We look for a crystal among 9 crystals that contain zirconium whose density of states near the Fermi level is 0.424 states/eV per atom, to within 0.020 states/eV per atom. Each candidate is calculated separately with r2SCAN, using VASP 6.6.1. The crystal structures had been relaxed with PBE+D3(BJ) before these calculations. For every candidate, the mean atomic mass is known beforehand. It is given in the following table.

| candidate | structure | mean atomic mass (u) |
|---|---|---|
| ZrHf2Te3Se3 | Cm | 118.66 |
| ZrHf2Te2Se4 | C2/m | 113.25 |
| ZrMoPI | Pmm2 | 86.26 |
| ZrTeSe | P3m1 | 99.27 |
| Zr2TeS3 | P3m1 | 67.70 |
| ZrHfVTe6 | Cm | 120.70 |
| ZrReS4 | P-6m2 | 67.61 |
| ZrReTeS3 | P3m1 | 83.54 |
| ZrV2Se5S | P3m1 | 68.89 |

For crystals that contain zirconium, earlier results indicate that the density of states near the Fermi level is mostly lower when the mean atomic mass is higher. The next candidate is chosen with this in mind.

The first candidate is ZrTeSe. Its density of states near the Fermi level comes out as 0.187 states/eV per atom. The value falls short of the target. A candidate with a lower mean atomic mass is ZrV2Se5S (68.89 u), and its result is 0.402 states/eV per atom. Too low. The next candidate should have a lower mean atomic mass, so we take ZrReS4, whose mean atomic mass is 67.61 u. Result: 0.498 states/eV per atom. That is too high, so a crystal with a higher mean atomic mass is next: Zr2TeS3, with a mean atomic mass of 67.70 u. It gives 0.417 states/eV per atom. Zr2TeS3 meets the target of 0.424 states/eV per atom with 0.417 states/eV per atom. The search took four runs.